This search identifies, among 12 point defects in crystals that contain tungsten, a crystal whose substitution energy equals 2.17 eV within 0.10 eV, calculating one candidate at a time (PBE+D3(BJ), GPAW).

From earlier calculations, the candidates have the following changes in volume per atom:

| candidate | crystal structure | defect | change in volume (%) |
|---|---|---|---|
| TaW3Te2S6 | P3m1 | I-doped, cell of 36 atoms | 1.0 |
| TaWSe3S | P3m1 | P-doped, cell of 24 atoms | 0.0 |
| WMoSe4 | P-6m2 | V-doped, −1.2% biaxial strain in the (0001) plane, cell of 24 atoms | −1.0 |
| VWTe2S2 | P3m1 | Br-doped, cell of 24 atoms | −1.0 |
| NbWTe2Se2 | P3m1 | I-doped, cell of 36 atoms | −0.2 |
| WMoTeS3 | P3m1 | Fe-doped, cell of 24 atoms | −0.8 |
| WMo3Se2S6 | Pmm2 | Bi-doped, cell of 24 atoms | 2.6 |
| W2Mo2Se5S3 | P3m1 | V-doped, cell of 36 atoms | −0.6 |
| TaWS4 | P-6m2 | As-doped, cell of 24 atoms | 0.4 |
| NbW2MoS8 | P-6m2 | As-doped, cell of 36 atoms | 0.0 |
| TaWSeS3 | P3m1 | V-doped, cell of 24 atoms | −1.3 |
| WMoTe4 | Pm | Bi-doped, cell of 24 atoms | −0.4 |

Earlier results for point defects in crystals that contain tungsten show that a larger change in volume per atom mostly goes with a higher substitution energy, which guides the choice.

The calculation begins with Br-doped VWTe2S2 and yields −0.77 eV. The result falls short of the target. Next is Bi-doped WMo3Se2S6, with a larger change in volume per atom of 2.6 %, which yields 2.09 eV. This crystal meets the target of 2.17 eV, ending the search after two runs.